Goal: find, among 10 crystals of space group Cm, a crystal whose formation energy is −1.324 eV/atom within 0.020 eV/atom. Calculations use PET-MAD-S 1.6+D3(BJ) in UPET, one candidate at a time.

The table below collects the mean nearest-neighbour distance of each candidate, known from previous calculations.

| candidate | mean nearest-neighbour distance (Å) |
|---|---|
| Ga2InSb3 | 2.669 |
| Ge2Sn2Se7S | 2.575 |
| GeSn2Se4S2 | 2.570 |
| In4TeSe2S | 2.629 |
| GaInSeS | 2.445 |
| Ga5InSe6 | 2.468 |
| Ga6TeSe3S2 | 2.427 |
| Sb4Te4SeS | 2.879 |
| Al2In2As3P | 2.459 |
| Al5Ga3N8 | 1.892 |

Guiding the choice: in earlier results for crystals of space group Cm, those with a larger mean nearest-neighbour distance mostly had a higher formation energy. A first calculation on In4TeSe2S returns −0.624 eV/atom. With the value too high, Al5Ga3N8 comes next for its smaller mean nearest-neighbour distance of 1.892 Å, and it gives −1.328 eV/atom. This is the crystal we were looking for, so the search stops here.